Target: a band gap of 1.03 eV for Bi2Te3 (single layer), within 0.01 eV, reached by adjusting the biaxial strain in its plane. Method: r2SCAN, in the unnamed code. The possible settings for a run are limited to 0, +0.75, +1.5 and +2.25 %, so the answer has to be found among these values.

A first calculation at 0 % returns 1.25 eV.

The value obtained at the extreme setting used first is too high. This leaves only the settings on one side to be examined, beginning with +1.5 %, for which the calculation gives 1.10 eV.

A linear estimate from the last two points puts the target near +2.20 %, so the run is made at +2.25 %, the closest setting available, and gives 1.03 eV.

That is within the tolerance, and no further run is needed.

All runs of this procedure are summarised in the following table, in chronological order.

```
strain (%)  band gap (eV)
0                    1.25
1.5                  1.10
2.25                 1.03
```